At which share of Be replaced by Ti would the mean nearest-neighbour distance of Be (hcp) come to 2.889 Å, within 0.030 Å? We answered this with PBE runs in VASP 6.6.1. Runs were possible only at 0, 25, 50, 75 and 100 %.

We started at 25 %, which gave 2.229 Å. Too low, with no direction known from one run: the next run was at 0 % and gave 2.211 Å. The last step went the wrong way, so the next run was at 75 %, on the other side. It gave 2.535 Å. The change was in the right direction but too small, so we went on to 100 %, which gave 2.873 Å. This was within the tolerance, and the search ended after four runs.